# Search among crystals that contain tantalum for a target elastic constant C44

Which of 8 crystals that contain tantalum has an elastic constant C44 of 91.66 GPa, within 6.00 GPa? The elastic constant C44 is calculated for one candidate at a time, with PET-MAD-S 1.6 in UPET. Listed below, for each candidate, is the volume per atom as obtained in earlier calculations.

```
candidate,structure,volume per atom (Å³)
TaW2CN2,P-6m2,10.5
Ta2NbWC4,R3m,11.0
Hf3TaC4,Pm-3m,12.1
Ta2Nb3C5,R-3m,11.3
TaNb2,cubic Laves,18.4
Ta3SiGe4,P-43m,24.0
Ta2Nb2MoC5,R-3m,11.1
TaNbP2,P-6m2,15.8
```

A trend known from earlier results for crystals that contain tantalum was used: a larger volume per atom mostly goes with a lower elastic constant C44. The calculation for the first candidate, TaW2CN2, yields 170.06 GPa. A crystal with a larger volume per atom is required, as the last value is too high. TaNbP2, whose volume per atom is 15.8 Å³, yields 167.17 GPa. With the result too high, TaNb2 is taken next, as its volume per atom of 18.4 Å³ is larger. It gives 33.95 GPa. The search is concluded without a match. From the results obtained and the rule used to guide the search, the wanted crystal is expected to have a volume per atom between 15.8 Å³ and 18.4 Å³, but none of the untried candidates falls within this interval. The closest value found was that of TaNb2, 33.95 GPa.